To pin down the share of Te replaced by Se at which GaHgSbTe (R3m) had a lattice parameter c of 22.12 Å, within 0.01 Å, a series of MACE-MPA-0+D3(BJ) runs was made in MACE. Only a fixed set of settings was available for the simulations: 0, 6.25, 12.5 and 25 %.

Starting at 12.5 %, the calculation returned 22.00 Å.

The first value was too low. Without knowing which way to move, we ran a second calculation at 25 %, which gave 21.90 Å.

Since the last step had gone the wrong way, a run at 6.25 %, on the opposite side, followed. It gave 22.06 Å.

Since the last step had not gone far enough, a run at 0 % followed. It gave 22.11 Å.

That settled it. The result lay within the tolerance, and four runs had been enough.